### Matching a target transverse speed of sound within crystals of space group C2/m that contain oxygen

This entry searches 13 crystals of space group C2/m that contain oxygen for one whose transverse speed of sound is 2.58 km/s to within 0.10 km/s. Candidates are calculated one after another with PBEsol, using the unnamed code. Earlier calculations have already provided the volume per atom of every candidate, summarised in the table that follows.

| candidate | volume per atom (Å³) |
|---|---|
| AlGa2Ag3O6 | 11.588 |
| ThZr2O6 | 14.443 |
| Al2Ga2SiO8 | 10.158 |
| TaGaO4 | 12.459 |
| Ca2Ge3O8 | 11.647 |
| Mg4NiO5 | 9.240 |
| Al2GaAg3O6 | 11.270 |
| Ca6Ge2SO | 23.742 |
| CaMgCdO3 | 14.066 |
| Na3Y2ScO6 | 12.972 |
| Sr2Nb2O7 | 17.554 |
| ScGa4In3O12 | 11.413 |
| NaLiAl2O4 | 8.852 |

The choice is guided by earlier results for crystals of space group C2/m that contain oxygen, in which the transverse speed of sound mostly falls as the volume per atom rises.

The first candidate is NaLiAl2O4, with a calculated transverse speed of sound of 5.38 km/s.

The value is too high, which points to a larger volume per atom. The next choice, Sr2Nb2O7 at 17.554 Å³, yields 2.40 km/s.

To bring the result up, a crystal with a smaller volume per atom is needed, and ThZr2O6, with a volume per atom of 14.443 Å³, gives 2.94 km/s.

The search ends here without a match. Taken together, the results so far and the rule that guided the search place the volume per atom of the wanted crystal between 14.443 Å³ and 17.554 Å³, yet none of the untried candidates falls in that range. The closest value found was that of Sr2Nb2O7, at 2.40 km/s.